The share of N replaced by C at which AlGa5P2N4 (Cm) reaches a target lattice parameter b

The question is which share of N replaced by C gives AlGa5P2N4 (Cm) a lattice parameter b of 3.28 Å, within 0.01 Å. It is answered by calculations with PBE, carried out in VASP. Calculations are available only at the following settings: 0, 8.33, 12.5 and 25 %.

Starting at 8.33 %, the result is 3.36 Å.

The value is too high. As a single run gives no direction, a second is made at 25 %, giving 3.28 Å. That is close enough to 3.28 Å, and no further runs are made. In total two runs were needed.